**The band gap across crystals that contain magnesium: finding a match**

Our goal is a crystal with a band gap of 2.47 eV, within 0.20 eV, among 10 crystals that contain magnesium. With HSE06 in the unnamed code, we calculate one candidate at a time until we find one. Below you find the mean atomic mass of each candidate, taken as known before the search starts.

```
candidate	structure	mean atomic mass (u)
MgHgS2	Cm	72.25
MgScZn2	Heusler	50.01
MgPb2SeS2	P-3m1	96.97
MgMnW2O8	P2	47.91
MgCdS2	P-3m1	50.21
Mg2ZrTi3O10	Cm	27.71
MgZrTiO5	Cmc2_1	30.42
Mg2CdHg2Te5	I-4m2	120.02
Mg2HfGeSe6	R3	77.36
MgZnGe2As4	I-4	66.83
```

For crystals that contain magnesium, earlier results suggest that a higher mean atomic mass mostly goes with a smaller band gap. This trend helps us decide which candidate to try next.

We begin the search with Mg2ZrTi3O10, obtaining a band gap of 4.73 eV.

Since we are above the target, the next candidate should have a higher mean atomic mass. We choose MgZnGe2As4, whose mean atomic mass is 66.83 u, and get 1.13 eV.

A straight line through the last two results puts the target at a mean atomic mass of about 52.27 u. Of the candidates left, MgCdS2 is closest, at 50.21 u. It gives 2.48 eV.

With this result the search is over, because this crystal is the one being sought.